Using PBE in VASP, we go through 15 crystals that contain silicon one at a time, looking for a mean nearest-neighbour distance of 2.4807 Å within 0.0300 Å. Here are the candidates with their known mean atomic mass:

\begin{tabular}{lrr}
\hline
candidate & structure & mean atomic mass (u) \\
\hline
TiTaNb2Si4 & Pmm2 & 65.9 \\
ScNbSi2 & Pmc2\_1 & 48.5 \\
ZrSiSe4 & Cmmm & 72.5 \\
LuOs2Si2 & I4/mmm & 122.3 \\
Hf2TiSiO8 & I-4m2 & 46.7 \\
SrZrRu2Si2 & P4mm & 72.9 \\
TiCo2NiSi2 & Pmn2\_1 & 46.8 \\
HfMoSi & Pnma & 100.8 \\
Ni7RuSi4 & P-3m1 & 52.0 \\
W2SiGeO8 & Imm2 & 49.7 \\
Sr5Si3 & I4/mcm & 65.3 \\
ZrSi3O8 & C2/m & 25.3 \\
TmNi2Si2 & I4/mmm & 68.5 \\
Si2Ge5Sn & P3m1 & 67.3 \\
MnSiCO & Cm & 27.8 \\
\hline
\end{tabular}

We can use a trend from earlier results. For crystals that contain silicon, the mean nearest-neighbour distance is mostly larger where the mean atomic mass is higher.

We begin with MnSiCO, which gives 1.8576 Å.

Since the result is below the target, we pick TmNi2Si2, with a higher mean atomic mass of 68.5 u. Result: 2.4523 Å.

That is within the tolerance, so the search is over.